For 8 crystals that contain potassium, TM calculations in VASP determine the band gap one crystal at a time until one matches 2.460 eV within 0.060 eV.

Each candidate already has a mean nearest-neighbour distance from earlier calculations. The table collects these values.

```
candidate                 mean nearest-neighbour distance (Å)
KTaO3 (R-3)                                              2.08
KNbO3 (R3m)                                              2.07
RbKNb2O6 (I4mm)                                          2.10
KCdP (P4/nmm)                                            2.91
KTaO3 (Cmmm)                                             2.14
KNbO3 (P4mm)                                             2.10
KLiNb2O6 (R3)                                            1.98
KTaO3 (cubic perovskite)                                 2.17
```

Among crystals that contain potassium, a larger mean nearest-neighbour distance mostly goes with a smaller band gap, according to earlier results. The search uses this to pick candidates. RbKNb2O6 comes first and gives a band gap of 1.617 eV. Since the value is too low, we move to a smaller mean nearest-neighbour distance and calculate KLiNb2O6 (1.98 Å), which yields 3.142 eV. From a straight line through the last two points, the target lies at a mean nearest-neighbour distance near 2.03 Å. The nearest remaining crystal, KNbO3 (R3m) at 2.07 Å, returns 2.484 eV. That matches the target of 2.460 eV within the tolerance, and the search ends after three runs.